Target: a band gap of 1.148 eV ± 0.010 eV for Cd2Hg2Te3Se (R3m). Parameter varied: thickness of a film with (11-20) faces. Method: PBE+D3(BJ), CP2K. Structural relaxation preceded these calculations and was done with r2SCAN. The available settings are limited to 4.6, 6.9, 9.3 and 11.6 Å, and each run uses one of these.

At 9.3 Å the first result is 1.115 eV.

The value falls short of the target, and one run does not show which way to go, so 4.6 Å is tried next. It gives 1.762 eV.

With the target lying between the results at 4.6 Å and 9.3 Å, a run at 6.9 Å follows, returning 1.143 eV.

With this result inside the tolerance, the search is concluded.